# Search among crystals of space group P3m1 that contain sulfur for a given electronic permittivity

Among 11 crystals of space group P3m1 that contain sulfur, the search looks for an electronic permittivity of 5.774, within 0.100. Each candidate is calculated in turn with r2SCAN in the unnamed code. Known minimum direct gap of the candidates, from earlier calculations, is listed below.

| candidate | minimum direct gap (eV) |
|---|---|
| Zn3PbS4 | 1.500 |
| Zn7CdS8 | 2.159 |
| Zn2CdSe2S | 1.681 |
| Zn2BeSe2S | 2.534 |
| ZnS | 2.719 |
| Zn8Se3S5 | 2.037 |
| MgS | 4.136 |
| CdS | 1.560 |
| AgGaS2 | 1.518 |
| Mg8Se3S5 | 3.383 |
| AlAgS2 | 2.396 |

Among crystals of space group P3m1 that contain sulfur, a larger minimum direct gap has mostly gone with a lower electronic permittivity in earlier results, and the choice follows this. Mg8Se3S5 is run first and yields 3.953. Below the target. A smaller minimum direct gap is tried with Zn7CdS8 (2.159 eV), which gives 5.456. On a straight line through the last two points, the target lies near a minimum direct gap of 1.900 eV. Zn8Se3S5 (2.037 eV) is nearest and yields 5.780. This is the crystal the search was for, and no further candidate is checked.